## Selection of crystals of the Cu3Au type that contain palladium by Young's modulus

Which of 8 crystals of the Cu3Au type that contain palladium has a Young's modulus of 258.5 GPa, within 10.0 GPa? The Young's modulus is calculated for one candidate at a time with PBEsol in the unnamed code.

Below is the formation energy for every candidate. These values were calculated earlier.

| candidate | formation energy (eV/atom) |
|---|---|
| Ni3Pd | 0.038 |
| Au3Pd | −0.075 |
| Cd3Pd | −0.236 |
| PdRu3 | 0.229 |
| PdIr3 | 0.181 |
| PdPt3 | −0.028 |
| NiPd3 | 0.037 |
| InPd3 | −0.443 |

Among crystals of the Cu3Au type that contain palladium, those with a higher formation energy mostly have a higher Young's modulus. The search uses this as a guide.

The search starts with Au3Pd. The result is 86.2 GPa. The result is below the target. The next candidate should have a higher formation energy. PdIr3, at 0.181 eV/atom, gives 415.6 GPa. The last two points, joined by a straight line, reach the target near a formation energy of 0.059 eV/atom. Ni3Pd is the nearest candidate left (0.038 eV/atom). It gives 257.4 GPa. This crystal is the match. The search took three runs.